For YbPd2Pb2 (I4/mmm), the pressure is varied until the volume per atom is 23.785 Å³ within 0.070 Å³. Each run is an r2SCAN calculation in VASP. We can run at 0, 1.5, 3 and 4.5 GPa, nothing in between.

First run at 0 GPa gives 24.780 Å³.

Current result too high, and pressure lowers the volume per atom, so the search moves to 1.5 GPa. Result: 24.272 Å³.

Following a straight line through the last two runs, about 2.9 GPa should hit the target. At 3 GPa, the nearest setting available, the result is 23.832 Å³.

Target reached within the tolerance after three runs, so no further runs are needed.

All runs above, in order of execution:

<table>
<tr><th>pressure (GPa)</th><th>volume per atom (Å³)</th></tr>
<tr><td>0</td><td>24.780</td></tr>
<tr><td>1.5</td><td>24.272</td></tr>
<tr><td>3</td><td>23.832</td></tr>
</table>